Adjusting the share of N replaced by C until NbN (NiAs type) has the required volume per atom

Goal: find the share of N replaced by C at which NbN (NiAs type) has a volume per atom of 10.58 Å³ (±0.03 Å³). All runs used PBEsol in Quantum ESPRESSO 7.5. Runs are only available at 0, 33.3, 66.7, 83.3 and 100 %.

I started at 83.3 % and got 10.87 Å³. Too high. With one point the direction is unclear, so a second run at 66.7 % gives 10.77 Å³. Drawing a straight line through the last two results gives about 35 %. At 33.3 %, the closest setting, the result is 10.57 Å³. That meets the target of 10.58 Å³ within the tolerance, so no further runs are needed.

Full list of runs, in the order in which they were done:

```
share replaced (%),volume per atom (Å³)
83.3,10.87
66.7,10.77
33.3,10.57
```